At which pressure does the volume per atom of Pd4SiGe (P-6m2) come to 14.89 Å³, within 0.03 Å³? To answer this, MACE-MPA-0 calculations are run in MACE at several settings. Runs are available only at the following settings: 0, 3, 6 and 9 GPa.

Starting at 6 GPa, the calculation returns 14.38 Å³.

Because pressure lowers the volume per atom, and the value so far is too low, the workflow moves to 0 GPa. This run gives 14.87 Å³. That is close enough to the target of 14.89 Å³, and the search stops after two runs.